## Density screening of crystals that contain oxygen against a target value

This section searches 16 crystals that contain oxygen for one with a density of 5.7 g/cm³ within 0.2 g/cm³. Each candidate's density is calculated in turn with SevenNet-0, using SevenNet.

For each candidate, the mean atomic mass is available in advance, as follows.

| candidate | mean atomic mass (u) |
|---|---|
| LaScO3 (P2/m) | 46.4 |
| Hf2GeO6 (P-3m1) | 58.4 |
| BaCaTi4Pb2O12 (Amm2) | 48.8 |
| Ca2TeO (R-3m) | 55.9 |
| SrTiAl2O6 (I-42m) | 28.5 |
| LaScHf2O7 (C2) | 59.3 |
| Si2SnO6 (C2) | 30.1 |
| HfSiO4 (P-3m1) | 45.1 |
| ZrTiGe2O6 (Fm-3m) | 38.0 |
| BaCaMgTeO6 (F-43m) | 42.5 |
| Cu6AsPO8 (P23) | 38.4 |
| Si3GeO8 (Immm) | 23.7 |
| Zr2AuBiO6 (P4/mmm) | 68.4 |
| MgCdO2 (P3m1) | 42.2 |
| Sr2Zr2Se3O3 (Pmmm) | 64.3 |
| MgAlGaO4 (R3m) | 26.4 |

The choice is guided by earlier results for crystals that contain oxygen, in which a higher mean atomic mass usually accompanies a higher density.

Starting with Si3GeO8 gives a density of 4.7 g/cm³.

The result lies below the target. The next choice, Si2SnO6, has a higher mean atomic mass of 30.1 u and gives 3.3 g/cm³.

With Si2SnO6 the value drifted away from the target instead of approaching it. This indicates that the mean atomic mass is not the whole story, and the search continues. With the value below the target, a candidate with a higher mean atomic mass is needed, and BaCaTi4Pb2O12 (48.8 u) gives 5.8 g/cm³.

At 5.8 g/cm³, BaCaTi4Pb2O12 satisfies the target of 5.7 g/cm³, so the search is complete after three runs.